Volume per atom of K2BaS2 (P-3m1) as a function of strain along [11-20] under uniaxial stress

Task: find the strain along [11-20] under uniaxial stress at which K2BaS2 (P-3m1) has a volume per atom of 31.718 Å³, give or take 0.007 Å³. Each run uses PBEsol in VASP. The available settings are -0.5, 0, +0.5 and +1 %. No others can be run.

A first calculation at 0 % gives 31.669 Å³. The current value is too low. It is known that stretching a crystal usually gives it more volume. This points towards +1 %, which gives 31.763 Å³. Fit a straight line to the last two points. It meets the target at about +0.52 %. So the next run is at +0.5 %, the nearest setting, and gives 31.717 Å³. This is within the tolerance, so the search ends.